Searching crystals of space group P2_1 for a target density of states near the Fermi level

We search 10 crystals of space group P2_1 for a density of states near the Fermi level of 0.76 states/eV per atom within 0.02 states/eV per atom, computing one candidate at a time with PBE in GPAW 26.7.0. You start from structures that were already relaxed with PBEsol.

For each candidate you already know the mean atomic mass, as listed here.

```
candidate  mean atomic mass (u)
Al2CoNi                      43
CoNiSi2                      43
CoRuSi2                      54
CoNiSiGe                     55
Pt2SiGe                     123
Ni2SiGe                      55
VFeSi2                       41
Al2CuPt                      78
PdIrGe2                     111
Pd2SiGe                      78
```

Past results for crystals of space group P2_1 guide the search. In these crystals a higher mean atomic mass mostly means a lower density of states near the Fermi level. For PdIrGe2, the first candidate, you obtain 0.54 states/eV per atom. The value is too low. Next is Al2CuPt, whose mean atomic mass of 78 u is lower, and the result is 0.26 states/eV per atom. The rule of thumb fails for Al2CuPt, whose result lies further from the target. Other factors besides the mean atomic mass matter, and the search continues. Since the value falls short of the target, VFeSi2 comes next, with a lower mean atomic mass of 41 u. It gives 0.82 states/eV per atom. Too high, so you choose CoRuSi2, whose mean atomic mass is higher at 54 u. The calculation gives 0.55 states/eV per atom. The result lies below the target. You move to a lower mean atomic mass and pick Al2CoNi (43 u), which yields 0.77 states/eV per atom. That matches the target of 0.76 states/eV per atom, and the search ends after five runs.